Among 14 crystals of space group R3m, a crystal with a minimum direct gap of 1.96 eV within 0.10 eV is sought. The minimum direct gap is calculated for one candidate at a time, with PBEsol in Quantum ESPRESSO. Listed below is the volume per atom of every candidate, as known from earlier calculations.

\begin{tabular}{lr}
\hline
candidate & volume per atom (Å³) \\
\hline
Al7InP8 & 21.00 \\
NaPTeSe & 23.66 \\
MgSc2O4 & 12.05 \\
CuCSN & 16.55 \\
Zn5Te2S3 & 22.51 \\
LiZn5O3F5 & 11.35 \\
TaCu3Te3Se & 24.36 \\
MgHgS2 & 23.94 \\
CsBrO3 & 19.66 \\
KTaS3 & 22.55 \\
ScGaIn2N4 & 11.38 \\
K3Li3AsP & 26.61 \\
ZnAlAsSe & 22.59 \\
Mg2TeSe & 29.58 \\
\hline
\end{tabular}

For crystals of space group R3m, earlier results indicate that the minimum direct gap is mostly smaller where the volume per atom is larger. Candidates are chosen accordingly.

1. A value of 2.39 eV is calculated for the first candidate, CuCSN.
2. With the result too high, CsBrO3 is calculated next, as its volume per atom of 19.66 Å³ is larger. The value obtained is 3.87 eV.
3. The value obtained for CsBrO3 moved in the wrong direction, so the volume per atom alone does not decide the outcome. Further candidates are calculated. As the last value lies above the target, K3Li3AsP, with a larger volume per atom of 26.61 Å³, follows. It yields 1.25 eV.
4. The last two results, joined by a straight line, point to a volume per atom of about 24.73 Å³. The candidate TaCu3Te3Se, with 24.36 Å³, lies closest and gives 1.55 eV.
5. A straight line through the last two results puts the target at a volume per atom of about 21.29 Å³. Of the remaining candidates, Al7InP8 comes nearest (21.00 Å³) and gives 1.94 eV.

This result is close enough to 1.96 eV, and the crystal is taken as the one sought. In total, five runs were made.